**Search over biaxial strain in the (0001) plane for a target elastic constant C33 of CaCN2 (R-3m)**

For CaCN2 (R-3m), the biaxial strain in the (0001) plane is varied until the elastic constant C33 is within 2 GPa of 207 GPa. All runs use PBEsol in Quantum ESPRESSO. Calculations are available only at -0.8, 0, +0.8 and +1.6 %.

Starting value: 213 GPa at 0 %. The result is too high. A second point at +0.8 % is needed to establish the direction. It gives 203 GPa. No setting reaches the target. 0 % and +0.8 % are neighbouring settings whose results bracket 207 GPa, but neither lies within the tolerance. The closest is +0.8 %, with 203 GPa. Linear interpolation between the two results reaches 207 GPa at about +0.48 %.